The goal is a density of 6.936 g/cm³, within 0.300 g/cm³, among 13 crystals of space group I-4m2 that contain nitrogen. We calculate candidates one by one with r2SCAN in VASP 6.6.1. For each candidate we already know the mean atomic mass, as listed below.

```
candidate  mean atomic mass (u)
Zr2Hf2CN2                    83
Y2ScInN4                     49
AlIn2As2N                    70
Ti2Mo2CN                     52
B3PN2                        15
CaMgNCl                      28
AlGa2As2N                    55
TiNbCN                       42
In3P2N                       70
YAlIn2N4                     50
CaMgHN                       20
HfTiCN                       63
AlGa2N3                      35
```

For crystals of space group I-4m2 that contain nitrogen, earlier results link a higher mean atomic mass to a higher density in most cases, and we pick candidates accordingly.

First comes AlGa2N3, with a result of 5.204 g/cm³. This is too low, so we move to a crystal with a higher mean atomic mass: YAlIn2N4, with 50 u. It gives 6.796 g/cm³. This is the crystal we look for, and no further candidates are needed.